### The biaxial strain in the (11-20) plane required for a chosen mean nearest-neighbour distance in ZrMo3C2N2 (P-3m1)

Our task is to locate the biaxial strain in the (11-20) plane that brings the mean nearest-neighbour distance of ZrMo3C2N2 (P-3m1) to 2.189 Å, within 0.001 Å, by means of PBEsol calculations in VASP 6.6.1. Only the settings 0, +1, +2 and +3 % may be used for runs. Intermediate values are not accessible.

At +1 %, the initial run gives 2.182 Å. As the value found so far is too low and stretching a crystal usually moves its atoms apart, the search continues with +3 %. The result at this setting is 2.197 Å. A straight line through the last two runs reaches the target at about +1.9 %. The nearest available setting is +2 %, which gives 2.189 Å. This lies within the tolerance of the target, and the search ends here after three runs.